One by one, 11 crystals of two elements are calculated with PET-MAD-S 1.6+D3(BJ) in UPET, with the goal of finding a maximum zone-centre phonon frequency without LO shift of 191 cm⁻¹ within 10 cm⁻¹. The mean nearest-neighbour distance of every candidate is already known from earlier calculations and is collected below.

```
candidate,structure,mean nearest-neighbour distance (Å)
MgTe,wurtzite,2.78
P2S3,P-1,2.12
SbBr3,C2/m,2.82
As2Se3,C2/m,2.46
MgBr2,CdI2 type,2.67
RuSi,P2_13,2.37
HgSe,P3_221,2.51
PbS2,P4_2/nmc,2.54
CdCl2,R-3m,2.64
SnO2,P4_2/nmc,2.02
AlAs,zinc blende,2.45
```

Among crystals of two elements, a larger mean nearest-neighbour distance has mostly gone together with a lower maximum zone-centre phonon frequency without LO shift in earlier results, and the search makes use of this. The first candidate is RuSi, and its maximum zone-centre phonon frequency without LO shift comes out as 412 cm⁻¹. Being above the target, this result leads us to MgBr2, which has a larger mean nearest-neighbour distance of 2.67 Å. The calculation returns 320 cm⁻¹. This is too high, so a crystal with a larger mean nearest-neighbour distance is chosen next: SbBr3, with a mean nearest-neighbour distance of 2.82 Å. It gives 196 cm⁻¹. That crystal meets the target within the tolerance, so the search concludes here, having taken three runs.